**Finding a crystal with a given transverse speed of sound among crystals of space group I-42m**

Among 13 crystals of space group I-42m, we looked for a crystal whose transverse speed of sound came to 2.13 km/s, to within 0.05 km/s, running PET-MAD-S 1.6 in UPET for one candidate at a time.

The table below gave the mean nearest-neighbour distance for every candidate, taken from earlier calculations.

| candidate | mean nearest-neighbour distance (Å) |
|---|---|
| BeAg2GeS4 | 2.26 |
| BeAg2SnS4 | 2.28 |
| Zn2AlAgS4 | 2.31 |
| Mg2GaAgS4 | 2.36 |
| ScAlIn2N4 | 2.00 |
| Cu2AgSbS4 | 2.34 |
| YAlIn2N4 | 2.02 |
| LiCu2SbS4 | 2.33 |
| Na2SrPbS4 | 2.64 |
| In4GeSb2Se | 2.69 |
| GaInCu2Se4 | 2.44 |
| Cu2HgSiSe4 | 2.38 |
| TiTl2CdTe4 | 2.88 |

Among crystals of space group I-42m, earlier results showed a larger mean nearest-neighbour distance mostly going with a lower transverse speed of sound, and that guided which candidate we picked.

Our first calculation was for Zn2AlAgS4 and gave a transverse speed of sound of 2.53 km/s.

That was too high, so the next crystal had a larger mean nearest-neighbour distance. It was GaInCu2Se4, with 2.44 Å, and it gave 2.08 km/s.

That result met the target, and we were done after two runs.